We look for the biaxial strain in the (0001) plane that brings the strain normal to the plane of Cd4TeSe2S (P3m1) to 0.4 %, with a tolerance of 0.1 %. Each run uses Stillinger-Weber in LAMMPS. Only the settings -1, -0.5, +0.5 and +1 % are available for runs.

You start at +1 % and obtain −0.6 %. The current value is too low. From physics we know that a crystal that is stretched in a plane usually gets thinner across it, so +0.5 % is the sensible next choice. It yields −0.3 %. A straight line through the last two runs reaches the target at about −0.67 %. The nearest available setting is −0.5 %, which gives 0.3 %. The value is within the tolerance, and the search ends after three runs.